# Finding a target mean nearest-neighbour distance among crystals that contain nitrogen

Search among 16 crystals that contain nitrogen for a mean nearest-neighbour distance of 2.38 Å, within 0.02 Å. Each mean nearest-neighbour distance is calculated separately, with r2SCAN in VASP.

The mean atomic mass of each candidate is already known:

```json
[
  {"candidate": "W3P2N (P-62c)", "mean atomic mass (u)": 104.6},
  {"candidate": "Ta3Nb3CN5 (P4mm)", "mean atomic mass (u)": 75.3},
  {"candidate": "ZrNbV2N4 (P4/mmm)", "mean atomic mass (u)": 42.8},
  {"candidate": "Zr2WMoN4 (P-6m2)", "mean atomic mass (u)": 64.8},
  {"candidate": "AlGaIn2As2N2 (Pc)", "mean atomic mass (u)": 63.0},
  {"candidate": "InBN2 (I-42d)", "mean atomic mass (u)": 38.4},
  {"candidate": "Y2ScAl2InN6 (C2/m)", "mean atomic mass (u)": 39.6},
  {"candidate": "B7As2N5 (I-4m2)", "mean atomic mass (u)": 21.1},
  {"candidate": "MgIn2N2F2 (F-43m)", "mean atomic mass (u)": 45.7},
  {"candidate": "VWCN (P3m1)", "mean atomic mass (u)": 65.2},
  {"candidate": "Ga4P3N (Cm)", "mean atomic mass (u)": 48.2},
  {"candidate": "TaMo3CN (Cm)", "mean atomic mass (u)": 82.5},
  {"candidate": "LaN2 (I4/mmm)", "mean atomic mass (u)": 55.6},
  {"candidate": "ZrNb5N6 (Cmmm)", "mean atomic mass (u)": 53.3},
  {"candidate": "ZrGe5N8 (R-3m)", "mean atomic mass (u)": 40.5},
  {"candidate": "Ga3P2N (Imm2)", "mean atomic mass (u)": 47.5}
]
```

Earlier data on crystals that contain nitrogen help here. Those with a higher mean atomic mass tend to have a larger mean nearest-neighbour distance. So the mean atomic mass points to the next candidate.

1. Y2ScAl2InN6 is calculated first. It gives 2.17 Å.
2. Since the result is too low, the next candidate has a higher mean atomic mass. This is AlGaIn2As2N2, with 63.0 u. Its result: 2.12 Å.
3. With AlGaIn2As2N2 the result got worse, not better. So the mean atomic mass is not the whole story. The search continues. Since the result is too low, the next candidate has a higher mean atomic mass. This is TaMo3CN, with 82.5 u. Its result: 2.11 Å.
4. TaMo3CN breaks the rule of thumb. Its result lies further from the target. Other factors besides the mean atomic mass matter. The search continues. Since the result is too low, the next candidate has a higher mean atomic mass. This is W3P2N, with 104.6 u. Its result: 2.37 Å.

That is close enough to 2.38 Å. This crystal is the answer.